An effective hole mass of 0.58 mₑ, within 0.02 mₑ, is sought among 9 crystals of space group R3m. The effective hole mass of each candidate is obtained separately from a PBE calculation in SIESTA 5.4.2. Atomic positions and cells were taken from a prior relaxation with PBEsol.

Earlier calculations have already provided the band gap of every candidate, summarised in the table that follows.

| candidate | band gap (eV) |
|---|---|
| AlGa4Sb5 | 0.3 |
| GaIn6P7 | 0.6 |
| MgBe3Se2S2 | 1.9 |
| Zn3Hg2SeS4 | 0.8 |
| Sc2Zn2CdO6 | 1.5 |
| GaAlN2 | 2.8 |
| CdSnSeS | 0.6 |
| Zn3PbS4 | 0.7 |
| Al2In3P5 | 1.3 |

Earlier results for crystals of space group R3m show that those with a larger band gap mostly have a larger effective hole mass, and this guides the choice of candidates. The search opens with Al2In3P5, for which the result is 0.25 mₑ. To bring the result up, a crystal with a larger band gap is needed, and MgBe3Se2S2, with a band gap of 1.9 eV, gives 0.57 mₑ. The value is close enough to the target of 0.58 mₑ, so the search ends with this crystal.